## Screening crystals of three elements by volume per atom

Search across 10 crystals of three elements. Target volume per atom: 13.16 Å³ ± 0.70 Å³. Each candidate is run with PBEsol in GPAW 26.7.0. Known mean atomic mass for each candidate:

\begin{tabular}{lr}
\hline
candidate & mean atomic mass (u) \\
\hline
GaInP2 (P-4m2) & 62 \\
Lu3ScSb4 (Pm-3m) & 132 \\
Sc2GeTe4 (I-4m2) & 96 \\
Pd5PtGe3 (Amm2) & 105 \\
ZrCdF6 (R-3m) & 40 \\
TaAlO4 (P-4m2) & 45 \\
Mn3SnC (Pm-3m) & 59 \\
Zr2HfN3 (Immm) & 67 \\
VSO (Pmn2\_1) & 33 \\
TiTaGe2 (P4/mmm) & 94 \\
\hline
\end{tabular}

The choice follows a trend seen before in crystals of three elements. A higher mean atomic mass there mostly means a larger volume per atom.

The first crystal calculated is Sc2GeTe4, with a volume per atom of 27.80 Å³. Result too high. Next candidate VSO, mean atomic mass 33 u, lower than before. Result 13.21 Å³. That matches the target of 13.16 Å³, so this crystal is the answer. Search closed after two runs.